Crystals of space group P2/m that contain tellurium: identification of a crystal with a target lattice parameter b

This section searches 12 crystals of space group P2/m that contain tellurium for a lattice parameter b of 3.649 Å, within 0.030 Å. Calculations are done individually with SIESTA 5.4.2, using LDA.

Known values of the mean atomic mass for all candidates are given in the following table.

| candidate | mean atomic mass (u) |
|---|---|
| TaBiTe4 | 150.1 |
| PdPtTe2Se2 | 119.1 |
| VPtTe4 | 126.1 |
| HfTiTe2Se2 | 106.6 |
| TiPtTe4 | 125.6 |
| HfPtTe4 | 147.3 |
| VCrTe4 | 102.2 |
| Bi4Te3Se3 | 145.6 |
| MnPdTe2Se2 | 95.8 |
| BiSbTeSe2 | 123.3 |
| InSbTe3 | 123.9 |
| FePdTe2Se2 | 95.9 |

Earlier results for crystals of space group P2/m that contain tellurium show that those with a higher mean atomic mass mostly have a larger lattice parameter b. This guides the choice of candidates. First run: TiPtTe4, with a lattice parameter b of 3.894 Å. Above target. Next is HfTiTe2Se2, with a lower mean atomic mass (106.6 u). Result: 3.649 Å. This crystal is the one sought, and the search ends.